For ZnF2 (rutile), the pressure giving a change in volume per atom of -7.3 % (within 0.3 %) is determined by LDA calculations in CP2K. Only the settings 3, 6, 9 and 12 GPa are accessible to the calculations.

A first run at 9 GPa gives -5.9 %.

This is too high, and one run does not show which way to go. A second run at 3 GPa gives -2.2 %.

By linear estimate from the last two runs, the target lies at about 11.3 GPa. The run at 12 GPa, the nearest setting available, gives -7.5 %.

With the target of -7.3 % met within tolerance, no further run is needed. The search took three runs.